We search 14 crystals that contain indium for one with a minimum direct gap of 0.556 eV, within 0.080 eV. Each candidate is calculated separately with r2SCAN in VASP.

Earlier calculations give the formation energy of each candidate. They are listed below.

| candidate | formation energy (eV/atom) |
|---|---|
| In2AsP (Cm) | -0.376 |
| AlInSbAs (P3m1) | -0.311 |
| In2BP3 (I-4m2) | -0.045 |
| ScAlIn2O6 (R3) | -2.679 |
| YScInN3 (Cm) | -1.351 |
| Sr2NbInO6 (P4/mmm) | -2.845 |
| InAlN2 (Pmn2_1) | -0.834 |
| Al2In2Sb3As (Pmm2) | -0.279 |
| GaInTeS2 (Imm2) | -0.675 |
| In7As5P2 (R3m) | -0.381 |
| Al2In2BN5 (I-4m2) | -0.645 |
| YAlIn2N4 (I-4) | -0.850 |
| GaInBAs3 (Imm2) | -0.075 |
| ZnIn4CdSe8 (C2) | -0.740 |

Earlier results show a trend for crystals that contain indium. A higher formation energy usually comes with a smaller minimum direct gap. We choose candidates with this in mind.

The search begins with GaInTeS2. The result is 2.220 eV.

Too high. Next is In2BP3, whose formation energy is higher, at -0.045 eV/atom. The result is 0.570 eV.

That is the crystal we were after. The search ends.